The question: at which biaxial strain in the (0001) plane does the mean nearest-neighbour distance of In2SbAs (P3m1) reach 2.743 Å, within 0.001 Å? Calculations with SevenNet-l3i5 in SevenNet answer it. Only the settings 0, +1, +2 and +3 % are open to us.

We begin at 0 %. The result is 2.728 Å. At this point the value is too low. A known fact helps here: stretching a crystal usually moves its atoms apart. It points the search toward +1 %. The value for +1 % is 2.736 Å. A straight line through the last two runs reaches the target at about +1.9 %. The nearest available setting is +2 %. It gives 2.743 Å. The result is close enough to 2.743 Å. The search is complete after three runs.